Which of 12 crystals that contain indium has an elastic constant C12 of 141.52 GPa, within 5.00 GPa? The elastic constant C12 is calculated with LDA in VASP, one candidate at a time. Values of formation energy from earlier calculations are available for all candidates and are shown in the following table.

\begin{tabular}{lr}
\hline
candidate & formation energy (eV/atom) \\
\hline
In2Au (antifluorite) & -0.2703 \\
Al3InN4 (Pm-3m) & -0.9859 \\
In3AsP2 (P3m1) & -0.2080 \\
In2Cd (antifluorite) & 0.0410 \\
Ti3InN4 (Pm-3m) & -1.3827 \\
ScAlInN3 (P3m1) & -1.2160 \\
In5SbAs2P2 (I-4m2) & -0.1597 \\
Al2Ga2InAs5 (R3m) & -0.3357 \\
In4As3P (P-43m) & -0.2030 \\
In2Ni3Au (P6/mmm) & -0.0613 \\
ScInN2 (P4/mmm) & -1.0993 \\
InB3N4 (P-43m) & -0.5412 \\
\hline
\end{tabular}

Earlier results for crystals that contain indium show that those with a higher formation energy mostly have a lower elastic constant C12. This guides the choice of candidates. For ScInN2, the first candidate, the elastic constant C12 comes out at 96.02 GPa. Too low. Next is Ti3InN4, whose formation energy is lower at -1.3827 eV/atom. Result: 170.28 GPa. A straight line through the last two results puts the target at a formation energy of about -1.2729 eV/atom. Of the remaining crystals, ScAlInN3 comes nearest (-1.2160 eV/atom) and gives 142.60 GPa. This crystal fits the requirement within the tolerance, which completes the search after three runs.